At which pressure does the band gap of MgCdS2 (P3m1) come to 1.99 eV, within 0.01 eV? We answered this with LDA calculations in Quantum ESPRESSO. Only 0, 2, 4 and 8 GPa are available as settings for the runs.

Starting at 0 GPa, we obtain 1.84 eV.

Since the first run used an extreme setting and came out too low, the search could only continue in one direction. 4 GPa was next and gave 2.00 eV. This lies within the tolerance, which ends the search after two runs.